I sought, among 12 crystals of space group Pmn2_1, a crystal with a formation energy of -0.48 eV/atom within 0.05 eV/atom. The formation energy was computed with LDA in Quantum ESPRESSO 7.5, one candidate at a time. The following table shows the mean atomic mass for each candidate, known in advance.

\begin{tabular}{lr}
\hline
candidate & mean atomic mass (u) \\
\hline
BaZrGe2 & 93 \\
IrAsS & 100 \\
CoNiSi2 & 43 \\
InPd2As & 101 \\
IrSbS & 115 \\
IrBiS & 144 \\
PtIrGe2 & 133 \\
InHO2 & 37 \\
WSnO5 & 55 \\
IrPS & 85 \\
Pt2SiGe & 123 \\
PtIrSi2 & 111 \\
\hline
\end{tabular}

Among crystals of space group Pmn2_1, a higher mean atomic mass has mostly gone together with a higher formation energy in earlier results, and I let this guide my choice.

For PtIrSi2, the first candidate, I obtain -0.79 eV/atom.

Too low. The next choice is therefore Pt2SiGe, with a higher mean atomic mass of 123 u. Its result is -0.62 eV/atom.

The straight line through the previous two points meets the target at a mean atomic mass near 133 u. I chose PtIrGe2, at 133 u, as the nearest remaining candidate and found -0.47 eV/atom.

I stop here, since this crystal meets the target of -0.48 eV/atom.